## Maximum zone-centre phonon frequency without LO shift of crystals that contain silicon: search for a target value

Calculations with PET-OMat-S in UPET 0.3.1 determine the maximum zone-centre phonon frequency without LO shift of 11 crystals that contain silicon, one at a time, until one comes to 409.49 cm⁻¹, within 6.00 cm⁻¹. The mean atomic mass is already known for each candidate:

```
candidate,structure,mean atomic mass (u)
Hf2SiGeO8,Cmm2,48.81
MnSi2,P4/mmm,37.04
NiPd2WSi2,P3m1,85.26
Hf6CoNi3Si6,Cm,92.15
CoNi7Si4,P-3m1,48.51
Ti2Pt2SiGe,R3m,97.77
CaSi2,R-3m,32.08
Zr2Si3Sb,C2/m,64.74
Ni2Pd2Si3Sn,Pm,66.65
W2Mo2Si7Ge,P4mm,69.07
RuWSi,half-Heusler,104.33
```

The choice among crystals that contain silicon is guided by earlier results. Within crystals that contain silicon, a higher mean atomic mass mostly comes with a lower maximum zone-centre phonon frequency without LO shift.

First, Ti2Pt2SiGe is calculated: 330.84 cm⁻¹. This is too low, so a crystal with a lower mean atomic mass is next: Hf6CoNi3Si6, at 92.15 u. It gives 404.09 cm⁻¹. The crystal matches the target of 409.49 cm⁻¹. The search ends after two runs.